Target: a shear modulus of 13.99 GPa, within 3.00 GPa. Candidates: 12 crystals that contain gallium. Each is calculated in turn with r2SCAN+rVV10, using the unnamed code.

Known volumes per atom of the candidates, from earlier calculations:

| candidate | volume per atom (Å³) |
|---|---|
| GaInS2 (P6_3mc) | 23.898 |
| Ga2SeS (P-3m1) | 23.056 |
| MnGa2S4 (P-3m1) | 20.578 |
| GaN (P-6m2) | 13.140 |
| GaAlP2 (P-4m2) | 20.282 |
| YGaInN3 (P3m1) | 12.113 |
| GaInAs2 (P-4m2) | 25.221 |
| GaAlN2 (P3m1) | 10.843 |
| Ga2Te2S (Cc) | 28.686 |
| GaIn3Se3S (P3m1) | 27.415 |
| GaCuSe2 (P-4m2) | 21.500 |
| YGa2N3 (P-3m1) | 11.036 |

Guide: among crystals that contain gallium, earlier results link a larger volume per atom with a lower shear modulus in most cases.

First candidate: YGaInN3, with 73.22 GPa. Since the value is too high, the next candidate has a larger volume per atom: GaInS2, with 23.898 Å³. Result: 19.64 GPa. A straight line through the last two results puts the target at a volume per atom of about 25.141 Å³. Of those left, GaInAs2 (25.221 Å³) is nearest and gives 36.02 GPa. GaInAs2 moved the result away from the target, against the rule of thumb. So volume per atom is not all that counts. The search continues. Since the value is too high, the next candidate has a larger volume per atom: Ga2Te2S, with 28.686 Å³. Result: 15.63 GPa. This crystal meets the target 13.99 GPa, and the search ends.